This section locates, by PBE calculations in Quantum ESPRESSO 7.5, the share of Te replaced by Se for which the volume per atom of CdTe (wurtzite) equals 29.7 Å³ within 0.3 Å³. Calculations are available only at 0, 25, 62.5, 87.5 and 100 %.

A first run at 62.5 % returns 32.1 Å³. With the value too high and only one point available, the direction is unclear. A second run at 100 % gives 29.8 Å³. With this, the search for 29.7 Å³ is complete after two runs.